## Matching the band gap to a target across crystals of space group R-3 that contain oxygen

Task: among 10 crystals of space group R-3 that contain oxygen, find one with a band gap of 1.9 eV ± 0.1 eV. Each candidate is calculated separately with r2SCAN in GPAW. The calculations use structures relaxed previously with PBE. For all candidates, the mean atomic mass is known in advance:

```
candidate	mean atomic mass (u)
Cu2IrOsO6	60.55
CaPtB2O6	35.28
CaSnBi2O6	67.27
Li2TaNbO6	38.37
Li2MgC2O6	14.38
CaSnB2O6	27.64
Na2MgC2O6	17.30
AlGaO3	28.94
MgZrO3	32.71
Al3GaO6	24.67
```

Earlier results for crystals of space group R-3 that contain oxygen show that those with a higher mean atomic mass mostly have a smaller band gap. This guides the choice of candidates.

Al3GaO6 comes first and gives 5.4 eV.

Above the target. Next is Cu2IrOsO6, whose mean atomic mass is higher at 60.55 u, with a result of 0.0 eV.

Since that is too low, Li2TaNbO6, with a lower mean atomic mass of 38.37 u, is next. Result: 3.2 eV.

After three runs, the search ends without a match. The results so far and the search rule place the wanted mean atomic mass between 38.37 u and 60.55 u, but none of the untried candidates falls in that range. The closest result was that of Li2TaNbO6, at 3.2 eV.